Which of the films with (100) faces came closest to the wanted ionisation energy

In this example we had 9 films with (100) faces and wanted to find one with an ionisation energy of 5.15 eV, within 0.07 eV. We calculated the ionisation energy with PBEsol in SIESTA, one candidate at a time. All structures had been relaxed with HSE06 before we ran the calculations described here.

For each candidate, the band gap was available from earlier calculations, and we gathered these values into the table below.

| candidate | crystal structure | film | band gap (eV) |
|---|---|---|---|
| InAg2BS4(100) | I-4 | 8.3 Å | 1.29 |
| BaY2NiO5(100) | Immm | 3.7 Å | 1.12 |
| CdAg2SiTe4(100) | I-42m | 9.4 Å | 0.50 |
| LaZnPO(100) | P4/nmm | 12.0 Å | 1.17 |
| Ag2SiSe3(100) | Cmc2_1 | 12.0 Å | 1.24 |
| Zn3Hg2Se5(100) | Imm2 | 8.2 Å | 1.43 |
| Sr2MgSb2(100) | Cmc2_1 | 7.1 Å | 0.29 |
| MgSn2Pb2Se5(100) | Imm2 | 8.3 Å | 1.06 |
| GaAg2BS4(100) | I-4 | 5.5 Å | 1.66 |

Among films with (100) faces, a larger band gap had mostly gone together with a higher ionisation energy in earlier results. This pattern helped us decide which candidate to try. As the first candidate we took MgSn2Pb2Se5(100). The result was 4.40 eV. The result was below the target. We therefore picked Zn3Hg2Se5(100), with a larger band gap of 1.43 eV, and got 5.68 eV. A straight line through the last two results put the target at a band gap of about 1.28 eV. Of the candidates left, InAg2BS4(100) came nearest (1.29 eV), and it gave 5.19 eV. Since this matched the target of 5.15 eV closely enough, we had found the crystal we wanted.